The question here is which of 10 crystals of space group P4/mmm that contain nickel has a Debye temperature of 304.58 K, within 6.00 K. The Debye temperature is calculated with MACE-MPA-0 in MACE 0.3.16, one candidate at a time.

The table below lists the mean nearest-neighbour distance for each candidate, taken from earlier calculations.

```
candidate	mean nearest-neighbour distance (Å)
Fe3Ni4Pt	2.53
CoNiSn4	2.69
CoNi6Sn	2.51
InNi6Sn	2.63
NiIrSi4	2.39
MnCo2Ni2Pt2Ru	2.56
AlCdNi6C2	2.05
Fe5CoNiPt	2.53
Zn2GaNi3	2.51
Fe2Ni9Pt	2.51
```

In earlier results for crystals of space group P4/mmm that contain nickel, the ones with a larger mean nearest-neighbour distance were mostly the ones whose Debye temperature was lower, and that guided the order of the search.

The first candidate was Fe3Ni4Pt, with a Debye temperature of 425.66 K. The result lies above the target. The next candidate was CoNiSn4, with a larger mean nearest-neighbour distance of 2.69 Å, and it gave 248.56 K. The linear estimate from the last two results is a mean nearest-neighbour distance of about 2.64 Å. The remaining candidate nearest to that is InNi6Sn, at 2.63 Å, and it gave 400.70 K. To answer your question: we did not find a match. The rule guiding the search, together with what we have computed, puts the mean nearest-neighbour distance of the wanted crystal somewhere from 2.63 Å to 2.69 Å. None of the candidates we have not yet tried lies in that window. The nearest result was that of CoNiSn4, with 248.56 K.